Solution: picking one of the crystals that contain hafnium with a set density

The task is to find, among 14 crystals that contain hafnium, one with a density of 11.43 g/cm³ within 0.30 g/cm³. Each candidate is calculated in turn with PBEsol in Quantum ESPRESSO. The table gives the known mean atomic mass of the candidates:

\begin{tabular}{lr}
\hline
candidate & mean atomic mass (u) \\
\hline
ZrHfTiN3 (P3m1) & 59.9 \\
ZrHfGe2O8 (C222) & 45.2 \\
Hf2TiO6 (P-3m1) & 55.6 \\
Hf2TiMoC4 (C2/m) & 68.6 \\
HfTa2C3 (I4/mmm) & 96.1 \\
HfNbW2C4 (Pmm2) & 85.9 \\
Hf3W2C5 (I-4m2) & 96.3 \\
ScHfCu2 (Pm) & 87.6 \\
HfTiPb2O6 (Pmm2) & 73.7 \\
HfW4CN4 (R3m) & 98.2 \\
ZrHfSO (P-6m2) & 79.4 \\
HfWO5 (Pmn2\_1) & 63.2 \\
Hf2TlC (P6\_3/mmc) & 143.3 \\
Zr2Hf2C3N (R3m) & 73.7 \\
\hline
\end{tabular}

Since earlier results for crystals that contain hafnium mostly pair a higher mean atomic mass with a higher density, this trend directs the search. First comes Hf2TlC. Its density is 13.71 g/cm³. Too high. Next is HfW4CN4, chosen for its lower mean atomic mass of 98.2 u, and it gives 15.77 g/cm³. With HfW4CN4, the result moved away from the target, which the rule of thumb did not predict. Mean atomic mass is not everything, and the search continues. To bring the value down, ZrHfTiN3 is taken next, since its mean atomic mass is lower (59.9 u). The result is 9.17 g/cm³. Too low. Next is ZrHfSO, chosen for its higher mean atomic mass of 79.4 u, and it gives 9.21 g/cm³. To bring the value up, Hf3W2C5 is taken next, since its mean atomic mass is higher (96.3 u). The result is 11.23 g/cm³. Since this result meets the target within the tolerance, this crystal is the answer.